Share of Ta replaced by Hf needed for a target lattice parameter b in Ta2AsP (Imm2)

At which share of Ta replaced by Hf does Ta2AsP (Imm2) have a lattice parameter b of 3.440 Å, within 0.001 Å? To be answered by PET-OMat-S calculations in UPET 0.3.1. Runs are available only at 0, 5.56, 10 and 25 %.

Run 1, at 10 %: 3.427 Å. Below target, direction unknown from one point. Second run at 5.56 % gives 3.422 Å.

From a linear fit to the last two runs, target near 21.5 %. Closest setting 25 % gives 3.440 Å. The result is close enough to 3.440 Å. Search ends.

Run list, in order of execution:

| share replaced (%) | b (Å) |
|---|---|
| 10 | 3.427 |
| 5.56 | 3.422 |
| 25 | 3.440 |